Setting share of Mo replaced by Ti to obtain a target density for Mo (bcc)

The question was which share of Mo replaced by Ti gave Mo (bcc) a density of 7.63 g/cm³, within 0.30 g/cm³. It was answered with calculations using PET-OMat-S in UPET 0.3.1. The workflow allowed runs at 0, 25, 50, 75 and 100 % and at no other settings.

Starting at 25 %, the calculated value was 8.88 g/cm³. As the value exceeded the target and one run could not show the direction, a second run was made at 75 %. It returned 6.06 g/cm³. A linear estimate from the last two runs put the target at about 47 %, so the next run was made at the nearest available setting, 50 %. It gave 7.57 g/cm³. This was within the tolerance of the target, and the search ended after three runs.